For CoAg (R-3m), the aim was to find the pressure at which the Sommerfeld coefficient reaches 41.75 mJ/(K²·mol of atoms), to within 0.60 mJ/(K²·mol of atoms). The calculations were made with PBEsol+DMFT in w2dynamics 1.1.5 on the bands of Quantum ESPRESSO 7.5. All structures had first been relaxed with PBEsol, and the calculations were made on those. The DMFT results are for the paramagnetic state at 600 K. As it stands, we can compute results at 0, 2, 4, 6 and 8 GPa and at no other settings.

The starting point was 0 GPa, where the result was 45.93 mJ/(K²·mol of atoms).
With the extreme setting of the first run giving too high a result, every remaining candidate lay on a single side of it. Of these, 2 GPa was tried next, and the calculation returned 42.16 mJ/(K²·mol of atoms).
As this is within the tolerance, no further runs were needed. The search took two runs in total.